Using LDA in ABINIT 10.8.3, calculate the density of 10 crystals that contain antimony one by one until one comes to 4.178 g/cm³ within 0.100 g/cm³.

Before starting, the mean atomic mass of each crystal is available, as follows.

<table>
<tr><th>candidate</th><th>structure</th><th>mean atomic mass (u)</th></tr>
<tr><td>Ga4SbAs3</td><td>P-43m</td><td>78</td></tr>
<tr><td>In2SbAs</td><td>P-4m2</td><td>107</td></tr>
<tr><td>In3SbAs2</td><td>I-4m2</td><td>103</td></tr>
<tr><td>Ga2InSbAs2</td><td>P3m1</td><td>88</td></tr>
<tr><td>ScNiSb</td><td>half-Heusler</td><td>75</td></tr>
<tr><td>Al2SbAs</td><td>P-4m2</td><td>63</td></tr>
<tr><td>ScSb</td><td>rock salt</td><td>83</td></tr>
<tr><td>InNiSb</td><td>half-Heusler</td><td>98</td></tr>
<tr><td>CaAuSb</td><td>half-Heusler</td><td>120</td></tr>
<tr><td>Ga2SbAs</td><td>P-4m2</td><td>84</td></tr>
</table>

Guide for the search: among crystals that contain antimony, the mean atomic mass and the density have mostly risen together in earlier results, a higher mean atomic mass going with a higher density.

Run 1: In2SbAs, with a density of 5.835 g/cm³. Going to a lower mean atomic mass because the value is too high: Ga2SbAs, mean atomic mass 84 u, result 5.635 g/cm³. Result above target. Next candidate Al2SbAs, whose mean atomic mass of 63 u is lower. It gives 4.128 g/cm³. Al2SbAs gives 4.128 g/cm³, close enough to 4.178 g/cm³. Stopping here, three runs in all.